Among 8 crystals of space group R-3m that contain sulfur, the target is a minimum direct gap of 2.35 eV to within 0.10 eV. Calculations use r2SCAN+rVV10 in VASP and treat one candidate at a time.

Earlier calculations give the formation energy of each candidate, listed below.

```
candidate	formation energy (eV/atom)
NaTlS2	-0.7459
AlSiS	-0.7100
Pb4Sb2Te2S5	-0.5226
Pb4P2Te2S5	-0.3485
BS	-0.5401
Pb4Bi2Te2S5	-0.5804
LiYS2	-2.1935
Pb4As2Te2S5	-0.4466
```

Within crystals of space group R-3m that contain sulfur, earlier results link a higher formation energy to a smaller minimum direct gap in most cases. Candidates are chosen with this in mind. Candidate 1, BS, yields 3.42 eV. To bring the value down, Pb4P2Te2S5 is chosen for its higher formation energy of -0.3485 eV/atom. It yields 0.28 eV. Linear estimate from the last two results: a formation energy of about -0.4748 eV/atom. Nearest remaining candidate: Pb4As2Te2S5 (-0.4466 eV/atom). Result: 0.39 eV. Since the value is below the target, the next candidate has a lower formation energy: Pb4Sb2Te2S5 at -0.5226 eV/atom, giving 0.43 eV. With four runs completed, the results and the guiding rule narrow the formation energy of the wanted crystal to the range from -0.5401 eV/atom to -0.5226 eV/atom. The candidate list contains no untried crystal in this range, so the search ends here. The nearest result was 3.42 eV, for BS.